This search looked for the strain along [0001] under uniaxial stress that gave BiTeCl (P6_3mc) a band gap of 0.70 eV, within 0.01 eV. The band gap was calculated with r2SCAN+SOC, using VASP 6.6.1. Before these calculations, all structures had been relaxed with r2SCAN+D3(BJ). Runs were possible only at the settings -0.75, 0, +0.75 and +1.5 %, so the calculations were limited to these values.

A first run was made at 0 %. It gave 0.74 eV. The value was above the target. Since one run could not show the direction, a second run was made at +1.5 %, which gave 0.79 eV.

From a straight line through the two most recent runs, the target lay at about -1.20 %. The next run was made at -0.75 %, the nearest available setting, and gave 0.70 eV. As this was close enough to 0.70 eV, the search was finished.